## Mean nearest-neighbour distance of Cu3Sn (Pmmn) as a function of biaxial strain in the (001) plane

The question considered here is at which biaxial strain in the (001) plane the mean nearest-neighbour distance of Cu3Sn (Pmmn) reaches 2.6235 Å, to within 0.0010 Å. It is answered by calculations with SevenNet-l3i5 in SevenNet. It should be understood that results can be obtained solely at 0, +1.2, +2.4 and +3.6 %.

The first run, at 0 %, gives 2.6362 Å.

The first run used a setting at one end of the available range, and its result was too high. Only settings on one side therefore remain, and the next run uses +2.4 %, which gives 2.6238 Å. This value lies within the tolerance, so no further runs are needed.